We search for the strain along [010] under uniaxial stress that brings the uniaxial stress of NbCrSe2S2 (P2/m) to -3.089 GPa, within 0.300 GPa, using rev-vdW-DF2 calculations in VASP. Calculations are available only at -2.4, -1.2, +1.2 and +2.4 %.

At +2.4 %, the first run yields 2.581 GPa. Because more stretching needs more tensile stress, a value that is too high points to the next setting, -1.2 %. It gives -1.444 GPa. By linear estimate from the last two runs, the target lies at about -2.7 %. The run at -2.4 %, the nearest setting available, gives -2.890 GPa. The result is within tolerance, which ends the search after three runs.